Among 9 crystals of space group Pmm2 that contain oxygen, the aim is one with a band gap of 2.724 eV, give or take 0.100 eV. The band gap is calculated with SCAN in VASP for one candidate after another. Earlier calculations already give the formation energy of each candidate, as the table shows.

```json
[
  {"candidate": "KScZr2O6", "formation energy (eV/atom)": -3.3835},
  {"candidate": "TiPbBi2O6", "formation energy (eV/atom)": -1.7503},
  {"candidate": "BaHf2PbO6", "formation energy (eV/atom)": -3.3057},
  {"candidate": "KLaZr2O6", "formation energy (eV/atom)": -3.5817},
  {"candidate": "ZrPbBi2O6", "formation energy (eV/atom)": -1.7865},
  {"candidate": "KLuZr2O6", "formation energy (eV/atom)": -3.4472},
  {"candidate": "HfPbBi2O6", "formation energy (eV/atom)": -1.8150},
  {"candidate": "KNaNb2O6", "formation energy (eV/atom)": -2.6938},
  {"candidate": "SnPbBi2O6", "formation energy (eV/atom)": -1.2294}
]
```

A useful pattern holds for crystals of space group Pmm2 that contain oxygen in earlier results: a higher formation energy mostly comes with a smaller band gap.

The first candidate is KLuZr2O6, and its band gap comes out as 4.158 eV.

Too high, then. Next is KNaNb2O6, whose formation energy of -2.6938 eV/atom is higher, and it yields 2.356 eV.

Since the value is below the target, BaHf2PbO6 follows, its formation energy of -3.3057 eV/atom being lower. It returns 4.019 eV.

In the end, no crystal turned up. Between -3.3057 eV/atom and -2.6938 eV/atom is where the formation energy of the sought crystal ought to fall, according to both the rule behind the search and the values obtained so far, but every candidate not yet tried lies outside that band. The best near miss was KNaNb2O6, at 2.356 eV.